The aim here is to find the biaxial strain in the (0001) plane at which the volume per atom of ZnCdSe2 (R3m) equals 25.4 Å³ to within 0.1 Å³. The calculations use Stillinger-Weber as implemented in LAMMPS 22 Jul 2025. Calculations are available only at -1, 0, +1 and +2 %.

The first run, at 0 %, gives 25.1 Å³. So far the value is too low. It is known that stretching a crystal usually gives it more volume. The next run accordingly used +1 % and obtained 25.4 Å³. This meets the target 25.4 Å³ within the tolerance, and no further run is needed.